I looked for a crystal with a defect formation energy of 5.494 eV, within 0.500 eV, among 15 point defects in crystals that contain titanium, working through them one at a time with SevenNet-l3i5 in SevenNet. Each candidate's outward shift of the neighbours was already available from earlier calculations, and the table below lists them.

| candidate | crystal structure | defect | mean outward shift of neighbours (Å) |
|---|---|---|---|
| ZrTiN2 | R-3m | Zr vacancy, cell of 27 atoms | 0.080 |
| Hf3TiN4 | Pm-3m | Hf vacancy, cell of 31 atoms | 0.075 |
| TiTaB4 | P6/mmm | Ti vacancy, cell of 23 atoms | 0.003 |
| Hf2TiNb3N6 | P3m1 | Ti vacancy, cell of 47 atoms | 0.080 |
| TiNi4Mo | F-43m | Mo-on-Ti antisite, cell of 24 atoms | −0.015 |
| Hf4TiN5 | I4/mmm | Hf vacancy (site 2 of 2), cell of 49 atoms | 0.101 |
| Ba2TiPbO6 | Fm-3m | Pb-on-Ba antisite, cell of 30 atoms | 0.001 |
| TiAlCo2 | P4/mmm | Co-on-Ti antisite, cell of 32 atoms | −0.024 |
| Ba2HfTiO6 | Fm-3m | O vacancy, cell of 39 atoms | 0.087 |
| KLaTi2O6 | Amm2 | O vacancy (site 1 of 4), cell of 29 atoms | 0.139 |
| NaSr2LaTi4O12 | P-42m | Ti vacancy, cell of 39 atoms | 0.107 |
| Sr3Ti2O7 | I4/mmm | Ti vacancy, cell of 23 atoms | 0.096 |
| Hf2TiCN2 | I4/mmm | N vacancy, cell of 29 atoms | 0.034 |
| Ti2SiGe | P2/m | Ti vacancy, cell of 23 atoms | −0.073 |
| BaSr7Ti8O24 | Pm-3m | O vacancy (site 1 of 2), cell of 39 atoms | 0.112 |

In earlier results for point defects in crystals that contain titanium, the ones with a larger outward shift of the neighbours mostly have a higher defect formation energy too, so I picked candidates with that in mind. My first choice was the Ti vacancy in Hf2TiNb3N6, and its defect formation energy turned out to be 3.643 eV. The value fell short, so I went on to the Ti vacancy in NaSr2LaTi4O12, whose outward shift of the neighbours of 0.107 Å is larger. It came out at 14.235 eV. The last two results, joined by a straight line, point to an outward shift of the neighbours of about 0.085 Å. Among the remaining crystals the O vacancy in Ba2HfTiO6 is closest, with 0.087 Å, and it gave 5.638 eV. This is therefore the crystal the search was meant to find, reached after three runs.